The task is to bring the volume per atom of Ba2In2O5 (Ima2) to 16.658 Å³, within 0.070 Å³, by changing the share of Ba replaced by Sr. Each run is a PBE calculation in SIESTA. The available settings are 0, 25, 50, 75 and 100 %. Runs at any other setting are not possible.

We start at 0 %. The result is 17.751 Å³. The first setting lies at the end of the range. Its value is too high. So the search continues on the one side that is left, with 25 %. This gives 17.384 Å³.

The linear estimate from the last two runs is about 74 %. The closest setting we can use is 75 %. There the result is 16.634 Å³. This is close enough to 16.658 Å³. The search ends after three runs.